Runs with r2SCAN in VASP were made to find the biaxial strain in its plane at which Ga2In2Se3S (single layer) had a mean nearest-neighbour distance of 2.526 Å, within 0.003 Å. Runs were possible only at the following settings: 0, +1.2, +2.4 and +4.8 %.

Starting at 0 %, the calculated value was 2.515 Å.

Because stretching a crystal usually moves its atoms apart, a result that was too low indicated which side to search next. The workflow ran +2.4 % and obtained 2.541 Å.

From the last two runs, a linear estimate placed the target near +1.0 %. The nearest available setting, +1.2 %, gave 2.528 Å.

With the result within the tolerance around the target of 2.526 Å, the search was complete after three runs.